For W3MoSe6S2 (P3m1), the biaxial strain in the (0001) plane is adjusted until the strain normal to the plane comes to −0.428 %, within 0.040 %. The strain normal to the plane is calculated with GFN1-xTB in tblite. Runs are available only at -1.6, -0.8, +0.8 and +1.6 %.

The first run, at −0.8 %, gives 0.210 %. So far the result is too high. Because a crystal that is stretched in a plane usually gets thinner across it, the search moved to +1.6 %. That run gave −0.450 %. The search finished after two runs. The last result is within the tolerance.